A crystal is sought among 12 crystals that contain zinc whose band gap lies within 0.100 eV of 2.533 eV. The candidates are calculated in turn with r2SCANh, run in the unnamed plane-wave code. Structural relaxation preceded the calculations and was done with PBEsol. The mean atomic mass of each candidate is already known and listed below.

```
candidate     structure  mean atomic mass (u)
Zn3SnO4              Cm                    47
ZnCr2O4          spinel                    33
MgZn3O4            P3m1                    36
Mg3Zn2O5         I4/mmm                    28
ZnSnAsP      I2_12_12_1                    72
MgZnO2             R-3m                    30
MgZnO2           P4/mmm                    30
Zn2CdHg2Te5        Imm2                   128
MgZn3O4              Cm                    36
MgZnO2             C2/c                    30
Mg3Zn2S5         I4/mmm                    36
Zn4Se3S             R3m                    66
```

For crystals that contain zinc, earlier results suggest that a higher mean atomic mass usually comes with a smaller band gap, so the choice follows that trend.

For MgZnO2 (C2/c), chosen first, the result is 3.886 eV. Since the value exceeds the target, we turn to a crystal with a higher mean atomic mass, Zn4Se3S (66 u). Its result is 2.602 eV. This matches the target of 2.533 eV within the tolerance. The crystal sought has been found.